The problem is to find the biaxial strain in the (001) plane at which the density of SiGe2Sn (Fmm2) reaches 4.549 g/cm³, within 0.010 g/cm³. Calculations with PET-OMAD-S in UPET are used to answer it. The admissible settings for a run are 0, +1, +2 and +3 %. No other values can be treated.

At +1 %, the initial run gives 4.574 g/cm³.

We know from physics that stretching a crystal usually lowers its density. With the present value too high, the appropriate next setting is +3 %, and the calculation there gives 4.470 g/cm³.

Between +1 % and +3 % the target must be crossed. Accordingly we calculate at +2 % and find 4.521 g/cm³.

Between the neighbouring settings +1 % and +2 % the result passes through the target value 4.549 g/cm³, but neither setting brings it within the tolerance. The best available choice is +1 %, which gives 4.574 g/cm³. A linear estimate between the two results places the target near +1.5 %.